Our search covers 11 crystals that contain niobium. The target is a mean nearest-neighbour distance of 2.1600 Å with a tolerance of 0.0300 Å. Each step is one calculation with r2SCAN in the unnamed plane-wave code. Each candidate comes with a known mean atomic mass, as listed here.

```
candidate,structure,mean atomic mass (u)
NbAl,P4/mmm,59.9
Nb6C5N,C2/m,52.6
ScNbO4,P-4m2,33.6
NbMo2CN2,P-6m2,54.1
NbNiSi2Ge2,C2,58.8
LaNb2InO7,I-4m2,50.1
NbFeO4,P2/c,35.5
HfTa2NbC4,C2/m,85.2
HfNb3N4,Imm2,64.2
TaNbAl6,Amm2,54.5
NbWMo2,Heusler,117.2
```

We can make use of earlier results for crystals that contain niobium. In those, the mean atomic mass and the mean nearest-neighbour distance mostly rise together, so a higher mean atomic mass points to a larger mean nearest-neighbour distance.

Our first calculation is for TaNbAl6. The mean nearest-neighbour distance is 2.7083 Å.

That is too high, so next we pick a crystal with a lower mean atomic mass: NbFeO4, at 35.5 u. It gives 1.9191 Å.

Too low. To bring the value up, we move to a higher mean atomic mass. The next candidate is Nb6C5N with 52.6 u, and it gives 2.1987 Å.

The last two results define a straight line. It reaches the target at a mean atomic mass of roughly 50.2 u, so we take LaNb2InO7, with 50.1 u. The result is 2.0631 Å.

Let us take stock. The results so far, combined with the rule that guided our choices, say that the crystal we seek should have a mean atomic mass between 50.1 u and 52.6 u. Checking the list of untried candidates, we find none in this range. The search therefore ends without a find. For comparison, the closest value seen across four runs was 2.1987 Å, for Nb6C5N.